Which of 9 crystals that contain sulfur has a band gap of 2.3 eV, within 0.1 eV? The band gap is calculated with r2SCAN in GPAW 26.7.0 for one candidate at a time.

The formation energy of each candidate is known from earlier calculations and is listed below.

| candidate | structure | formation energy (eV/atom) |
|---|---|---|
| Zn2SeS | R3m | -0.9187 |
| Ta2S5 | P2/m | -0.7936 |
| Zn5HgS6 | P3m1 | -0.8592 |
| BaAg2GeS4 | I-42m | -0.9431 |
| Mg3CdSeS3 | Amm2 | -1.4106 |
| InSnPS6 | R3 | -0.3191 |
| Pb5Se3S2 | C2/m | -0.6737 |
| Sr4Te3S | Pm-3m | -2.0753 |
| Cs2Y2Hg2Se3S3 | Cm | -1.5050 |

The choice is guided by earlier results for crystals that contain sulfur: in these, a higher formation energy mostly comes with a smaller band gap.

1. Calculated first, Ta2S5 gives 0.0 eV.
2. Since the result is too low, the next candidate has a lower formation energy. This is Sr4Te3S, at -2.0753 eV/atom, and it gives 2.3 eV.

Since this is within the tolerance of the target value, this crystal is the one that was looked for, found after two runs.